Target: a minimum direct gap of 1.281 eV for KAg2PS4 (I-42m), within 0.040 eV. Setting: pressure. Method: r2SCAN+D3(BJ) in GPAW. The structures used here had been relaxed beforehand with a different method, PBEsol. For this, the options are 0, 2, 4 and 6 GPa, with nothing outside that list.

At 0 GPa, the first result is 1.994 eV. Run one used an extreme setting, and its value was too high. That leaves settings on one side only, and 2 GPa comes next, giving 1.695 eV.

A straight line through the last two runs reaches the target at about 4.8 GPa. The nearest available setting is 4 GPa, which gives 1.463 eV. A linear estimate from the last two runs points to about 5.6 GPa. The closest setting we can use is 6 GPa, and it gives 1.282 eV. This result is within tolerance, and the search is done.